# Finding the share of Na replaced by Li that gives NaI (rock salt) the wanted electronic permittivity

This entry tracks the search for the share of Na replaced by Li that brings the electronic permittivity of NaI (rock salt) to 3.55, within 0.03, using PBEsol calculations in the unnamed code. The available runs cover 0, 25, 75 and 100 %, and nothing in between or beyond.

Starting at 75 %, we get 4.05.

That is too high, and one run doesn't show which way to go, so a second run follows at 100 %. It gives 4.34.

The last two points, joined by a straight line, hit the target at about 32 %. At 25 %, the nearest setting on offer, the result is 3.64.

Still short of the target, though moving the right way. Going on to 0 % gives 3.48.

The search ends without a match. The target of 3.55 falls between the results for 0 % and 25 %, two neighbouring settings, and neither comes close enough. The nearest is 0 % at 3.48, and a linear estimate puts the target at about 11 %.